At which pressure does the volume per atom of ZrSiO4 (R-3m) reach 21.8 Å³, within 0.1 Å³? Calculations with WC in SIESTA answer this. Each run must use one of the following settings: 0, 2, 4 and 6 GPa.

The first run, at 0 GPa, gives 22.8 Å³. It is known that pressure lowers the volume per atom. As the value so far is too high, 4 GPa is chosen next and yields 21.9 Å³. The tolerance is met, which completes the search after two runs.